At which thickness of a film with (11-20) faces does the band gap of CdHgTeSe (P3m1) come to 1.8 eV? The tolerance is 0.1 eV. To answer this, I ran PBE calculations in the unnamed plane-wave code. Results can be computed for 4.5, 6.8, 9.1 and 11.4 Å, but not for any other setting.

At 9.1 Å, the first run gives 1.1 eV.

The result is below the target. With only one run, the direction is not yet known. A second run at 11.4 Å gives 0.8 eV.

The result got worse after the last step. So I went the other way, to 4.5 Å. There the result is 1.8 eV.

This result is within the tolerance of the target. The search ends here.